# Finding the biaxial strain in the (111) plane that gives Ba2ZrPbO6 (Fm-3m) a chosen strain normal to the plane

Problem: find the biaxial strain in the (111) plane for which the calculated strain normal to the plane of Ba2ZrPbO6 (Fm-3m) lies within 0.10 % of -0.60 %. Method: PBE, in CP2K. Only the following settings are available for runs: -2, -1, +1 and +2 %.

Starting at -1 %, we find 0.69 %. At this stage the value is too high. Physics helps with the next step: a crystal that is stretched in a plane usually gets thinner across it. We therefore choose +2 %, which gives -1.25 %. A straight line through the last two runs reaches the target at about +1.0 %. The nearest available setting is +1 %, which gives -0.65 %. The value falls within the tolerance, so no further runs are needed. In all, the search took three runs.